The following runs, performed with HSE06@PBE in GPAW 26.7.0, seek the pressure that brings the band gap of Ta2O5 (I4/mmm) to 3.68 eV, with a tolerance of 0.01 eV. The crystal structures had been relaxed with PBE before these calculations were performed. Calculations are available only at the following settings: 0, 2.5, 5 and 10 GPa.

At 0 GPa, the initial calculation yields 3.46 eV. At the extreme setting used first, the value was too low. This leaves only the settings on one side to be tried. The run at 5 GPa gives 3.56 eV.

From the last two runs, a linear estimate puts the target at about 11.0 GPa. Of the settings available, 10 GPa lies closest, and there the result is 3.67 eV. This value meets the target of 3.68 eV within the tolerance, which concludes the search.

The following table records every run discussed here, in the sequence of execution.

| pressure (GPa) | band gap (eV) |
|---|---|
| 0 | 3.46 |
| 5 | 3.56 |
| 10 | 3.67 |